We sought the biaxial strain in the (11-20) plane at which the volume per atom of CdSnO3 (R32) reaches 13.559 Å³, within 0.030 Å³. The volume per atom was calculated with PBE+D3 in SIESTA 5.4.2. Only 0, +1, +2 and +3 % are available as settings for the runs.

Starting at 0 %, we obtain 13.478 Å³.

It is known that stretching a crystal usually gives it more volume. The result so far was too low, so the next setting was +1 %. This gave 13.614 Å³.

0 % and +1 % are adjacent settings, and the target of 13.559 Å³ falls between their results. Neither result lies within the tolerance. The search therefore ends without a match. The nearest result is 13.614 Å³, from +1 %. By linear interpolation, the target would be reached near +0.6 %.